**Setting the mean nearest-neighbour distance of ZrTa4W3C8 (R3m) by adjusting the biaxial strain in the (0001) plane**

We look for the biaxial strain in the (0001) plane that brings the mean nearest-neighbour distance of ZrTa4W3C8 (R3m) to 2.1921 Å, allowing a deviation of 0.0007 Å. Each run uses PET-MAD-S 1.6 in UPET. Runs are possible at -2.4, -1.6, -0.8 and 0 % and at no other setting.

Starting at 0 %, we obtain 2.2054 Å. The value so far is too high. Since stretching a crystal usually moves its atoms apart, the next setting to try is -1.6 %, which gives 2.1940 Å. The result improved without reaching the target. Continuing in the same direction to -2.4 % yields 2.1919 Å. This is within the tolerance of the target, so the search ends here. Interpolated between the runs, the value would equal 2.1921 Å at about -2.324 %.